**Pressure as a control parameter for the lattice parameter a of PdS (P4_2/m)**

The aim was to identify the pressure at which PdS (P4_2/m) has a lattice parameter a of 6.464 Å, within 0.010 Å. To this end, MACE-MPA-0 calculations were carried out with MACE 0.3.16. No runs are possible at settings other than 0, 3, 6 and 12 GPa.

A first run at 0 GPa gave 6.496 Å.

The value obtained so far was too high. Since pressure usually shortens the lattice parameters, the search moved to 6 GPa, which gave 6.382 Å.

From a straight line through the two most recent points, the target is expected at about 1.7 GPa. The run at 3 GPa, the nearest available setting, yielded 6.437 Å.

The search ends without a suitable setting. The target of 6.464 Å lies between the results for the neighbouring settings 0 GPa and 3 GPa, but neither of them is within the tolerance. The closest result, 6.437 Å, is obtained with 3 GPa. Linear interpolation between the two results places the target at approximately 1.6 GPa.

All runs described above are listed in the following table in the order in which they were performed.

| pressure (GPa) | a (Å) |
|---|---|
| 0 | 6.496 |
| 6 | 6.382 |
| 3 | 6.437 |